# Finding the strain along [110] under uniaxial stress that gives ZrVN2 (P4/mmm) the wanted mean nearest-neighbour distance

The question here is which strain along [110] under uniaxial stress gives ZrVN2 (P4/mmm) a mean nearest-neighbour distance of 2.1769 Å, within 0.0006 Å, and we settled it with PBEsol calculations in VASP 6.6.1. Calculations are available only at 0, +0.75, +1.5 and +2.25 %, so the answer is limited to these settings.

The first run, at +0.75 %, gives 2.1782 Å. The value is above the target, but a single run gives no direction, so we tried +2.25 % next and obtained 2.1723 Å. With the target between the values at +0.75 % and +2.25 %, we tried +1.5 %, between the two, which yields 2.1752 Å. Between the neighbouring settings +0.75 % and +1.5 % the result crosses the target of 2.1769 Å, but neither lies within the tolerance, so no available setting fits. Of the two, +0.75 % comes closest with 2.1782 Å, and a linear estimate puts the target at about +1.08 %.